The question is which of 11 crystals of space group Imm2 has a band gap of 1.83 eV, within 0.10 eV. The band gap is calculated with rSCAN in VASP 6.6.1, one candidate at a time. The atomic positions and cell shapes had been optimized beforehand with PBEsol.

The following table lists the candidates with their previously known mean atomic masses.

```json
[
  {"candidate": "Al2Ga3As5", "mean atomic mass (u)": 63.77},
  {"candidate": "Al2Ga3N5", "mean atomic mass (u)": 33.32},
  {"candidate": "La2HgSi2Pb", "mean atomic mass (u)": 123.63},
  {"candidate": "Al4GaAs5", "mean atomic mass (u)": 55.23},
  {"candidate": "ZrTiNbN3", "mean atomic mass (u)": 45.67},
  {"candidate": "HfTiPb2O6", "mean atomic mass (u)": 73.68},
  {"candidate": "Si2GeSnO8", "mean atomic mass (u)": 31.29},
  {"candidate": "Al2Ga3Sb5", "mean atomic mass (u)": 87.19},
  {"candidate": "Al2Ga3P5", "mean atomic mass (u)": 41.80},
  {"candidate": "GaB2N3", "mean atomic mass (u)": 22.23},
  {"candidate": "CoPt", "mean atomic mass (u)": 127.01}
]
```

The choice was guided by earlier results for crystals of space group Imm2, in which a higher mean atomic mass usually accompanied a smaller band gap. For Al2Ga3Sb5, the first crystal calculated, the band gap is 0.82 eV. As the value is below the target, Al2Ga3As5 is chosen next for its lower mean atomic mass of 63.77 u, and it gives 1.48 eV. A linear estimate from the two latest results places the target near a mean atomic mass of 51.35 u. The nearest remaining crystal is Al4GaAs5 (55.23 u), which yields 1.78 eV. This crystal is therefore the one that was sought, and the search ended there.